**Dependence of the mean nearest-neighbour distance of NiSiGe (P4/mmm) on share of Ni replaced by Pt**

The question addressed here is at which share of Ni replaced by Pt the mean nearest-neighbour distance of NiSiGe (P4/mmm) comes to 2.39 Å within 0.01 Å. Calculations with r2SCAN in the unnamed plane-wave code provide the answer. Calculations are available only at the settings 0, 25, 62.5, 75 and 100 %.

The first run, at 0 %, gives 2.37 Å. The value from the first run, made at the end of the available range, is too low. The search accordingly moves to the settings that remain on one side, beginning with 62.5 %, which gives 2.44 Å. By a linear estimate through the last two points, the target lies at about 18 %. The next run therefore uses 25 % and gives 2.39 Å. This satisfies the tolerance, which concludes the search.